This study identifies, by calculation, the biaxial strain in the (0001) plane required for the volume per atom of Zr2Ti2MoC5 (R3m) to equal 11.45 Å³ within 0.03 Å³. All runs use PBEsol as implemented in Quantum ESPRESSO 7.5. The search is restricted to the discrete settings -1.5, 0, +1.5 and +3 %.

The search begins at 0 %, where the value is 11.02 Å³. The result to date is too low. It is established that stretching a crystal usually gives it more volume, so the search continues with +1.5 %, for which a value of 11.24 Å³ is obtained.

The last two runs, joined by a straight line, indicate a setting of about +2.9 %. The nearest available choice is +3 %, returning 11.46 Å³. Agreement with 11.45 Å³ is thus achieved within the tolerance, concluding the search after three runs.